This search varies the strain along [0001] under uniaxial stress for BN (wurtzite). The target is a phonon-limited hole mobility at 300 K across the stress of 531.59 cm²/(V s), give or take 9.00 cm²/(V s). The calculations use PBEsol in Quantum ESPRESSO 7.5. For the mobility, the bands were fitted to HSE06 in VASP, and the electron–phonon couplings come from a GGA in Quantum ESPRESSO. Calculations can be done for 0, +1.2, +2.4 and +3.6 % and for no other setting.

First run: at 0 %, the value is 555.82 cm²/(V s). The first run at an extreme setting gave a value that was too high. This leaves settings on one side only. We therefore try +2.4 %. The result is 456.88 cm²/(V s). Since the target falls between the results at 0 % and +2.4 %, +1.2 % comes next. There the value is 512.50 cm²/(V s). The search ends without a match. Settings 0 % and +1.2 % are neighbours, and 531.59 cm²/(V s) falls between their results. Neither lies within the tolerance. Closest is +1.2 %, which gives 512.50 cm²/(V s). Interpolating between the two results gives about +0.7 %.